Finding the biaxial strain in the (010) plane that gives Ga4AsPN2 (Pm) a chosen mean nearest-neighbour distance

We look for the biaxial strain in the (010) plane that gives Ga4AsPN2 (Pm) a mean nearest-neighbour distance of 2.0869 Å, within 0.0006 Å, using PBEsol calculations in VASP. The available runs cover 0, +0.8, +1.6 and +2.4 % and nothing in between.

Starting from +1.6 %, the calculation gives 2.0833 Å.

It is known that stretching a crystal usually moves its atoms apart. With the current value too low, the search moves to +2.4 % and obtains 2.0867 Å.

The value meets the target of 2.0869 Å within the tolerance. The search is complete after two runs.